Adjusting pressure to reach a target volume per atom in WTeS (R3m)

For WTeS (R3m), the pressure is sought at which the volume per atom equals 20.89 Å³ to within 0.04 Å³. The volume per atom is calculated with PET-MAD-S 1.6+D3(BJ) using UPET 0.3.1. Calculations could be carried out only at the following settings: 0, 0.5, 1 and 2 GPa.

The initial run at 0 GPa returned 21.12 Å³. The present result is too high, and because pressure lowers the volume per atom, the appropriate side of the range is clear. The next run, at 1 GPa, returned 20.71 Å³. A straight line through the last two runs reaches the target at about 0.56 GPa. The nearest available setting, 0.5 GPa, gave 20.92 Å³. The result agrees with the target of 20.89 Å³ within the tolerance, so no further runs are needed. The search took three runs.